The task: find one of 10 crystals of space group P3m1 that contain selenium whose minimum direct gap is 1.166 eV, within 0.040 eV. We calculate candidates one by one with HSE06@PBE in GPAW. Before these calculations we relax all structures with rev-vdW-DF2. Each candidate comes with a known mean atomic mass, listed below.

```
candidate    mean atomic mass (u)
MgPbSe2                        97
HgPbSeS                       130
Zr3Hf2Se3S7                    73
ZrPtSe2S2                      85
WMo3Te2Se6                    100
WMo3Te7Se                     120
PtSnSe2S2                      89
GaInSe2                        86
WMo3Te5Se3                    112
WMoTe2SeS                     108
```

Among crystals of space group P3m1 that contain selenium, a higher mean atomic mass mostly goes with a smaller minimum direct gap, as earlier results show. This guides our next pick. First we calculate WMo3Te2Se6. We get 1.604 eV. This is too high. So we pick a crystal with a higher mean atomic mass: WMo3Te7Se, with 120 u. It gives 1.140 eV. That matches the target of 1.166 eV, and we stop here after two runs.